Pressure required for a given lattice parameter b of MgZn3O4 (Pm)

The aim is to find the pressure at which the lattice parameter b of MgZn3O4 (Pm) reaches 3.2458 Å, within 0.0010 Å. This is determined with rigid-ion Morse calculations in LAMMPS 22 Jul 2025. Runs are available at 0, 2, 4 and 6 GPa and at no intermediate or further settings.

A first run at 4 GPa results in 3.2427 Å. The result so far is too low. Since pressure usually shortens the lattice parameters, the next run used 0 GPa, which gave 3.2598 Å. The next setting, 2 GPa, lies between 0 GPa and 4 GPa, where the results are on either side of the target. It gives 3.2495 Å. Neither 2 GPa nor 4 GPa gives a result within the tolerance, although 3.2458 Å lies between the two, and no setting lies between them. Of the two, 4 GPa is closer, with 3.2427 Å. A linear estimate puts the target at about 3.1 GPa.